This section identifies which of 13 crystals of space group P2/m that contain sulfur reaches a formation energy of -0.4424 eV/atom to within 0.0300 eV/atom. Each candidate is calculated in turn with rVV10 in VASP.

The mean atomic mass of each candidate is already known and is listed below.

```json
[
  {"candidate": "NbPt3Se4S4", "mean atomic mass (u)": 94},
  {"candidate": "ZrMoS4", "mean atomic mass (u)": 53},
  {"candidate": "Pt3PbSe4S4", "mean atomic mass (u)": 103},
  {"candidate": "HfPdS4", "mean atomic mass (u)": 69},
  {"candidate": "TiPt3Se4S4", "mean atomic mass (u)": 90},
  {"candidate": "Pt3SnSe4S4", "mean atomic mass (u)": 96},
  {"candidate": "VSnS4", "mean atomic mass (u)": 50},
  {"candidate": "ZrPdS4", "mean atomic mass (u)": 54},
  {"candidate": "ZrPt3Se4S4", "mean atomic mass (u)": 93},
  {"candidate": "ZrPtS4", "mean atomic mass (u)": 69},
  {"candidate": "ZrWS4", "mean atomic mass (u)": 67},
  {"candidate": "Zr2MoSnS8", "mean atomic mass (u)": 54},
  {"candidate": "CrPtS4", "mean atomic mass (u)": 63}
]
```

Earlier results for crystals of space group P2/m that contain sulfur show that those with a higher mean atomic mass mostly have a higher formation energy. This guides the choice of candidates.

As the first candidate, ZrMoS4 has a formation energy of -1.1153 eV/atom.

Being below the target, the result calls for a higher mean atomic mass. The next candidate, Pt3SnSe4S4 at 96 u, gives -0.3816 eV/atom.

A straight line through the two most recent results meets the target at a mean atomic mass near 92 u. The nearest remaining candidate, ZrPt3Se4S4 with 93 u, gives -0.5971 eV/atom.

The value is too low. We therefore turn to NbPt3Se4S4, whose mean atomic mass is higher at 94 u, and obtain -0.4543 eV/atom.

This matches the target of -0.4424 eV/atom, so the search ends with this crystal.